Goal: a mean nearest-neighbour distance of 2.92 Å, within 0.02 Å, among 10 crystals that contain gallium. Method: SCAN in GPAW 26.7.0, applied to one candidate after another. We already know the mean atomic mass of every candidate. It is listed below:

```
candidate      structure  mean atomic mass (u)
ScGa3         Cu3Au type                 63.53
NbGaPt      half-Heusler                119.24
GaAlAs2            P-4m2                 61.64
GaAlAs2             P3m1                 61.64
GaInTe2             R-3m                109.94
AlGa2InAs4         P-4m2                 72.62
GaAlSb2            P-4m2                 85.06
AgGaS2             I-42d                 60.43
AlGa3SbAs3          P3m1                 72.83
GaAs            wurtzite                 72.32
```

Earlier results on crystals that contain gallium help here. Where the mean atomic mass is higher, the mean nearest-neighbour distance is mostly larger. The next candidate is chosen on this basis.

1. The search begins with AlGa3SbAs3, which gives 2.48 Å.
2. Too low. The next choice is GaInTe2, whose mean atomic mass is higher, at 109.94 u. Its result is 2.98 Å.
3. Too high. The next choice is GaAlSb2, whose mean atomic mass is lower, at 85.06 u. Its result is 2.65 Å.

The search ends here without a match. From the results so far and the rule that guided the search, the wanted crystal should have a mean atomic mass between 85.06 u and 109.94 u. None of the untried candidates has a mean atomic mass in that range. The closest result was that of GaInTe2, at 2.98 Å.